Screening crystals of space group Pm for a specified transverse speed of sound

The question in this section is which of 11 crystals of space group Pm has a transverse speed of sound of 3.54 km/s, to within 0.05 km/s. The transverse speed of sound was calculated one candidate at a time with PET-OMat-S in UPET 0.3.1. For each candidate, the known mean atomic mass is shown in the table below.

```
candidate    mean atomic mass (u)
CrW3CN3                      82.2
Hf3PtSi4                    105.4
Pt3IrSi2Ge2                 122.4
Al5NiCuRu3                   56.0
CoPt2RuSi4                   82.8
Ni3Au3Sn2                   125.6
TaNb2PdSi4                   73.2
Nb2Mo2Se5S                   80.5
CoNiSiGe                     54.6
Sc2Ga3InN6                   41.5
Ca2ZnGe3H2                   45.7
```

Earlier results for crystals of space group Pm show that those with a higher mean atomic mass mostly have a lower transverse speed of sound, and this was used to guide the choice of candidates.

The calculation for Ni3Au3Sn2, the first candidate, gives 1.34 km/s. As this is too low, a crystal with a lower mean atomic mass was needed, and Sc2Ga3InN6, at 41.5 u, gives 3.56 km/s. This lies close enough to the target of 3.54 km/s, so the search ended with this crystal after two runs.